Selecting a crystal from crystals of space group Amm2 that contain copper by its bulk modulus

Among 12 crystals of space group Amm2 that contain copper, I look for one whose bulk modulus is 134.01 GPa within 4.00 GPa. Each candidate gets its own PET-OMat-S calculation in UPET. I list below the known volume per atom of the candidates, as obtained in earlier calculations.

\begin{tabular}{lr}
\hline
candidate & volume per atom (Å³) \\
\hline
TiAl2CoCu2 & 13.22 \\
MnCu7Sb4 & 16.62 \\
Al2CuRu & 13.45 \\
FeNiCu5Pt & 12.31 \\
Co7Cu3 & 11.12 \\
Co3Cu3Sb2 & 13.57 \\
Al3NiCuRh & 12.97 \\
In5Cu3Sn3Sb & 24.73 \\
GaCuAg5Sn & 17.75 \\
Al3NiCuRu & 12.94 \\
Y4Mg2Ni2CuAg & 21.72 \\
Al2Co3Cu3 & 11.76 \\
\hline
\end{tabular}

In earlier results for crystals of space group Amm2 that contain copper, the bulk modulus mostly went down when the volume per atom went up. This guides the search.

The search begins with Al3NiCuRh. Its bulk modulus is 152.00 GPa. Too high, so I move to a larger volume per atom and pick Co3Cu3Sb2 (13.57 Å³). The result is 123.28 GPa. Too low, so I move to a smaller volume per atom and pick TiAl2CoCu2 (13.22 Å³). The result is 132.93 GPa. That matches the target of 134.01 GPa within the tolerance, and I stop after three runs.